Locating the strain along [001] under uniaxial stress at which TeSe3 (P4/mmm) reached the desired volume per atom

Calculations with PBEsol in VASP 6.6.1 were made to find at which strain along [001] under uniaxial stress the volume per atom of TeSe3 (P4/mmm) would come to 24.32 Å³, with a tolerance of 0.02 Å³. Only the settings -0.8, 0, +0.8 and +1.6 % were open to calculation.

Starting at 0 %, the calculation gave 24.12 Å³. The current result was too low. As stretching a crystal usually gives it more volume, the setting was moved to +0.8 %, where the value came out at 24.21 Å³. A straight line through the two most recent runs met the target at roughly +1.78 %. Since +1.6 % was the nearest available setting, it was taken next. It gave 24.31 Å³. Since the value was within the tolerance, the search concluded, having required three runs in all.